Our task is to find, among 12 crystals that contain boron, a crystal with a band gap of 7.890 eV, within 0.200 eV. Each candidate gets its own PBE0@PBE calculation in GPAW. We don't relax the structures in these runs. That step uses PBE+D3(BJ), a different method, and happens first. Here is the mean atomic mass for all the candidates, known before we begin:

| candidate | mean atomic mass (u) |
|---|---|
| AlGaB2N4 (P-6m2) | 21.8 |
| AlB3N4 (Imm2) | 14.4 |
| InBAsN (P-6m2) | 53.6 |
| AlB7N8 (Cmm2) | 13.4 |
| Al2GaBN4 (Cm) | 23.8 |
| AlB7N8 (Amm2) | 13.4 |
| MgB2I8 (P-3m1) | 96.5 |
| AlB3P4 (Imm2) | 22.9 |
| GaB5P2N4 (Amm2) | 20.1 |
| AlB3N4 (Pmm2) | 14.4 |
| AlB2N3 (P6_3/mmc) | 15.1 |
| NaBH4O4 (P2_1/c) | 10.2 |

If we look at earlier results for crystals that contain boron, a higher mean atomic mass mostly comes with a smaller band gap. We choose the next candidate with that in mind.

First up is GaB5P2N4. It comes out at 1.836 eV. That is too low, so we pick a crystal with a lower mean atomic mass: NaBH4O4, at 10.2 u, which gives 7.779 eV. This crystal meets 7.890 eV, and we need to look no further.